Goal: a volume per atom of 11.25 Å³ for GaAlN2 (R3m), within 0.03 Å³, set by biaxial strain in the (11-20) plane. All runs are PBEsol calculations in the unnamed code. The answer must come from runs at 0, +1, +2 and +3 %, since these are the only settings that can be computed.

At 0 %, the result is 10.93 Å³. The current value is too low, and stretching a crystal usually gives it more volume. The search therefore moves to +1 %. The result there is 11.09 Å³.

A straight-line estimate gives about +2.0 %. The nearest setting, +2 %, yields 11.26 Å³. The target is met within the tolerance, which ends the search.

The table gives every run from the preceding steps, ordered as they were performed.

| strain (%) | volume per atom (Å³) |
|---|---|
| 0 | 10.93 |
| 1 | 11.09 |
| 2 | 11.26 |